Question: which number of layers gives SnSeS (P3m1) a minimum direct gap of 1.098 eV, to within 0.040 eV? Runs with VASP 6.6.1 at the rev-vdW-DF2 level settle it. The possible settings are 1, 2, 3 and 5 layers, and no others.

At 5 layers, the starting value is 0.596 eV. With the first run at an extreme setting and its value too low, the search can only continue to one side. 2 layers gives 1.095 eV. This lies close enough to the target of 1.098 eV, and the search is complete after two runs.